**Finding the share of Ag replaced by Li that gives Cu2Ag3Cl5 (C2/m) a chosen density**

I wanted to know at which share of Ag replaced by Li the density of Cu2Ag3Cl5 (C2/m) reaches 4.19 g/cm³, within 0.10 g/cm³. I answered this with calculations using PBEsol in VASP 6.6.1. The answer has to come from runs at 0, 33.3, 66.7 and 100 %, as I cannot run at any other setting.

A first calculation at 0 % gives 4.92 g/cm³.

My first run used a setting at one end of the range, and its value came out too high. That leaves only the settings on one side, so I ran 33.3 % next. It gives 4.18 g/cm³.

With this result the search is finished, after two runs in total.